**Identification of a crystal with a given density of states near the Fermi level among sheets that contain silicon**

The question considered here is which of 9 sheets that contain silicon has a density of states near the Fermi level of 0.33 states/eV per atom, within 0.01 states/eV per atom. The density of states near the Fermi level is calculated for one candidate at a time with rev-vdW-DF2 in VASP. Listed below is the mean nearest-neighbour distance of each candidate, as found in earlier calculations.

| candidate | form | mean nearest-neighbour distance (Å) |
|---|---|---|
| Si2Pb3C3 | 2 layers | 2.05 |
| CdSiTe2Se | 2 layers | 2.78 |
| ZnSiS3 | single layer | 2.31 |
| ZnSiTe3 | single layer | 2.73 |
| Si4SnPbC4 | 2 layers | 2.03 |
| MgSiS3 | turned 180°, S over S | 2.38 |
| CdSiS3 | single layer | 2.43 |
| Si2SnC3 | single layer | 1.84 |
| MnSiS3 | single layer | 2.32 |

Earlier results for sheets that contain silicon show that those with a larger mean nearest-neighbour distance mostly have a higher density of states near the Fermi level. This guides the choice of candidates.

1. The first candidate is Si2SnC3, for which the density of states near the Fermi level comes out as 0.21 states/eV per atom.
2. This is too low, so a crystal with a larger mean nearest-neighbour distance is taken next: ZnSiS3, whose mean nearest-neighbour distance is 2.31 Å. It gives 0.23 states/eV per atom.
3. As the result falls short of the target, the next candidate should have a larger mean nearest-neighbour distance. ZnSiTe3, with 2.73 Å, gives 0.40 states/eV per atom.
4. Since the value is too high, MgSiS3 is calculated next, its mean nearest-neighbour distance (2.38 Å) being smaller. The result is 0.33 states/eV per atom.

This crystal therefore meets the requirement, and the search ends.